We look for the biaxial strain in the (010) plane at which the volume per atom of Cu3Ag3Sn2 (Amm2) reaches 17.054 Å³, within 0.020 Å³, using PBE in VASP. The available settings are -2, -1, 0, +1 and +2 %, and runs are limited to these.

Starting at 0 %, the calculation yields 17.227 Å³.

The value so far is too high. Since stretching a crystal usually gives it more volume, the next run uses -2 %, which gives 17.052 Å³. That is close enough to the target of 17.054 Å³, and the search stops here.